Step by step: setting the volume per atom of SiO2 (P6_222) with the biaxial strain in the (11-20) plane

For SiO2 (P6_222), we want to find the biaxial strain in the (11-20) plane at which the volume per atom comes to 14.438 Å³, within 0.030 Å³. We answer this with calculations using PBE in GPAW. To answer this, we work with a short list of settings: -3, -1.5, 0 and +1.5 %. No other settings can be used for the runs.

To start, we run the calculation at 0 %. It gives 14.218 Å³.

At this point the result is too low. Here a basic fact helps us: stretching a crystal usually gives it more volume. Following it, we choose +1.5 % for the next run and obtain 14.422 Å³. We have reached 14.438 Å³ within the tolerance, and the search ends here.